# Density across crystals of space group C222 and the search for a target value

Using SevenNet-l3i5 in SevenNet, the density of 9 crystals of space group C222 is calculated one at a time until one comes to 7.5 g/cm³, within 0.2 g/cm³.

The table below gives the known mean atomic mass of each candidate.

| candidate | mean atomic mass (u) |
|---|---|
| HfTa2Ge6 | 108.5 |
| Zr2GeO6 | 39.0 |
| Zr2HfTiO8 | 44.7 |
| HfSi2GeO8 | 36.3 |
| NbSi4Ge6Sn | 63.3 |
| AlPd2Ge | 78.1 |
| Cr2MoSi6 | 40.9 |
| HfSn3O8 | 55.2 |
| TiSi2O6 | 22.2 |

For crystals of space group C222, earlier results suggest that the mean atomic mass and the density mostly rise together: a higher mean atomic mass tends to mean a higher density. I chose the candidates with this in mind.

The first candidate was NbSi4Ge6Sn, with a density of 4.5 g/cm³. The value is too low, so the next choice was HfTa2Ge6, whose mean atomic mass is higher at 108.5 u. It came out at 10.7 g/cm³. A straight line through the last two results puts the target at a mean atomic mass of about 85.2 u. Of the candidates left, AlPd2Ge comes nearest, at 78.1 u, and it gave 8.2 g/cm³. The short version is that the search found nothing. Its guiding rule and the values we have so far point to a mean atomic mass between 63.3 u and 78.1 u for the crystal we are after. Among the candidates still untried, none has a value in that interval. Of everything we computed, AlPd2Ge was nearest, at 8.2 g/cm³.